## Matching a wanted change in volume per atom within a set of point defects in crystals that contain indium

We looked for a crystal with a change in volume per atom of -0.34 %, within 0.08 %, among 15 point defects in crystals that contain indium. Each candidate was calculated in turn with PBE+D3(BJ) in the unnamed code.

For each candidate, the distance to the site's neighbours was available from previous calculations, as the table shows.

```
candidate     crystal structure                                                                defect  mean distance to neighbours (Å)
InSe                   P6_3/mmc  Ge-doped, −4.5% biaxial strain in the (0001) plane, cell of 32 atoms                             2.60
GaIn2Se3                     P1                                            Ge-doped, cell of 36 atoms                             2.60
Ga2In2Se3S                 P3m1                                            Zn-doped, cell of 32 atoms                             2.50
In4Se3S                    P3m1                                            Bi-doped, cell of 32 atoms                             2.92
InSbTe2S                    R3m                                            Bi-doped, cell of 35 atoms                             3.12
Ga3InSe2S2                 P3m1                                            Al-doped, cell of 32 atoms                             2.35
In2TeSe                      P1                                             S-doped, cell of 32 atoms                             2.64
Ga3InTe2Se2                P3m1                                            Si-doped, cell of 32 atoms                             2.40
Ga3InSe3S                  P3m1                                            Cd-doped, cell of 32 atoms                             2.61
Ga3InSeS3                  P3m1                                            As-doped, cell of 32 atoms                             2.40
In4Te2SeS                  P3m1                      12.5% Bi, −3% biaxial strain in the (0001) plane                             2.93
InSb3Te6                    R3m                                            As-doped, cell of 40 atoms                             2.77
Ga3In3Te4Se2                 Cm                                            As-doped, cell of 36 atoms                             2.57
GaInTeSe                     Cm                                            Bi-doped, cell of 32 atoms                             2.83
GaIn3Te2Se2                P3m1                                            Ge-doped, cell of 32 atoms                             2.74
```

Earlier results for point defects in crystals that contain indium had shown that those with a larger distance to the site's neighbours mostly had a larger change in volume per atom, and this guided the choice.

1. For Ge-doped GaIn3Te2Se2, the first candidate, the change in volume per atom was -0.70 %.
2. Too low a value led to Bi-doped GaInTeSe, whose distance to the site's neighbours of 2.83 Å was larger. The calculation gave -0.40 %.

It was thus the crystal that had been looked for, with a result matching the target of -0.34 %.